# Crystals that contain magnesium: locating a target effective hole mass

Given 10 crystals that contain magnesium, we look for one whose effective hole mass equals 0.597 mₑ within 0.020 mₑ, calculating candidates one by one with r2SCAN+D4 in the unnamed code. From earlier calculations, the candidates have the following band gap:

| candidate | band gap (eV) |
|---|---|
| Mg5ZnSe6 (R3) | 3.08 |
| LiMg2InS4 (I-42m) | 3.32 |
| CaMg2N2 (P-3m1) | 2.82 |
| Mg5SeS4 (R3m) | 3.46 |
| CaMg2As2 (P-3m1) | 1.66 |
| Mg6Se5S (P-62m) | 3.26 |
| Ca2MgO3 (P-3m1) | 4.59 |
| Mg6SeS5 (P-62m) | 3.89 |
| MgHg3S4 (P3m1) | 0.45 |
| MgZnCd2Te4 (Pm) | 1.63 |

Earlier results for crystals that contain magnesium show that those with a larger band gap mostly have a larger effective hole mass. This guides the choice of the next candidate.

The first run concerns CaMg2As2 and gives 0.286 mₑ. The result is below target, so a larger band gap is called for. LiMg2InS4 has 3.32 eV and comes out at 0.688 mₑ. Linear estimate from the last two points: a band gap of about 2.94 eV. The closest remaining candidate is CaMg2N2, at 2.82 eV, which gives 0.588 mₑ. Since this agrees with the target 0.597 mₑ, the crystal sought has been found.